Identification of a crystal with a given volume per atom from among crystals of space group I-4m2

Among 13 crystals of space group I-4m2, one is sought whose volume per atom equals 14.54 Å³ within 0.80 Å³. The candidates are calculated one after the other with r2SCAN in the unnamed code.

Already known for all candidates is the mean atomic mass, listed in the table below.

| candidate | mean atomic mass (u) |
|---|---|
| Ga2CuPS2 | 49.7 |
| Hf2SiGeO8 | 48.8 |
| TaGaCu4O8 | 45.2 |
| La2Ga5In5Pt | 107.4 |
| TiAl2Ir | 73.5 |
| GeBi2Te4 | 143.0 |
| Zr2SiGeO8 | 34.3 |
| Al3Ga2Sb5 | 82.9 |
| Ti2SiGeO8 | 27.0 |
| Al2In3N5 | 46.8 |
| GeSb2Te4 | 118.1 |
| AlGaPN | 35.4 |
| Sc2GeTe4 | 96.1 |

Since earlier results for crystals of space group I-4m2 show that a higher mean atomic mass mostly accompanies a larger volume per atom, this relation serves as a guide in choosing among the candidates.

The first crystal calculated is Zr2SiGeO8, with a result of 11.37 Å³. To raise the result, the search moves to a higher mean atomic mass: Hf2SiGeO8, with 48.8 u, gives 11.20 Å³. The result for Hf2SiGeO8 moved away from the target, contrary to the rule of thumb. The mean atomic mass is therefore not all that determines the result. The search continues. Since the value is too low, a candidate with a higher mean atomic mass is chosen, namely TiAl2Ir (73.5 u). The calculation gives 14.69 Å³. The search is thus complete: this crystal meets the requirement within the tolerance.